Which of 12 point defects in crystals that contain selenium has a change in volume per atom of -4.38 %, within 0.10 %? The change in volume per atom is calculated for one candidate at a time, with r2SCAN+D3(BJ) in VASP. The table below shows the distance to the site's neighbours for each candidate. The values come from earlier calculations.

\begin{tabular}{lrrr}
\hline
candidate & crystal structure & defect & mean distance to neighbours (Å) \\
\hline
ZrTiSe4 & P2/m & Bi-doped, cell of 24 atoms & 2.9446 \\
Se & P3\_221 & 11.1\% P & 2.2490 \\
Sb4Se3S3 & Pm & 8.33\% As & 2.7035 \\
Sb2Se3 & Pnma & Hg-doped, cell of 40 atoms & 2.6944 \\
WMoTeSe3 & P3m1 & 25\% In & 2.7006 \\
NbW3SeS7 & P3m1 & 4.76\% Sb & 2.7674 \\
NbSeS & Pm & 25\% Bi & 2.7985 \\
HfTiSe4 & P-3m1 & S-doped, cell of 24 atoms & 2.4428 \\
ZrTiSe2S2 & P3m1 & Br-doped, cell of 24 atoms & 2.7068 \\
W2SeS3 & P3m1 & Cl-doped, cell of 24 atoms & 2.5183 \\
Sb2Te2Se & R-3m & Bi-doped, cell of 35 atoms & 3.0456 \\
TaWSe2S2 & P-6m2 & P-doped, cell of 24 atoms & 2.3876 \\
\hline
\end{tabular}

Earlier results for point defects in crystals that contain selenium show a trend. Those with a larger distance to the site's neighbours mostly have a larger change in volume per atom. We use this to guide the choice. First, WMoTeSe3 with 25% In is calculated. The result is 2.56 %. Since the value is too high, we move to a smaller distance to the site's neighbours. The candidate is Se with 11.1% P (2.2490 Å), which gives -4.44 %. This is the crystal we were looking for. No more candidates are needed.